**The ionisation energy of BAs (zinc blende) as a function of thickness of a film with (110) faces**

This section locates, by PBE0@PBE calculations in GPAW 26.7.0, the thickness of a film with (110) faces for which the ionisation energy of BAs (zinc blende) equals 5.780 eV within 0.010 eV. All structures used here were relaxed beforehand with PBEsol. Calculations are available only at 6.8, 10.1, 13.5 and 16.9 Å.

The calculation at 6.8 Å, the starting point, gives 5.975 eV.

Because the first run, at the end of the range, produced a value above the target, the search continued on the only side left. The run at 13.5 Å gave 5.786 eV.

This result lies within the tolerance, which ends the search after two runs.